We search for the strain along [010] under uniaxial stress that brings the transverse strain of MgZnSiO4 (Imma) to -0.478 % ± 0.060 %, using MACE-MPA-0 in MACE. Runs are restricted to -2.4, -1.2, +1.2 and +2.4 %, with no intermediate settings possible.

Starting from -2.4 % gives 0.699 %. The search moves to -1.2 %, because the value is too high and a crystal that is stretched in one direction usually shrinks across it. The result there is 0.349 %. A straight line through the two latest results crosses the target at roughly +1.6 %. With +1.2 % as the nearest available setting, the run gives -0.330 %. The last step did not go far enough. Continuing in the same direction to +2.4 % yields -0.653 %. The search ends without a match. The results at +1.2 % and +2.4 %, which are neighbours among the available settings, bracket -0.478 %, yet both fall outside the tolerance. +1.2 % comes closest, at -0.330 %. Linear interpolation puts the target near +1.7 %.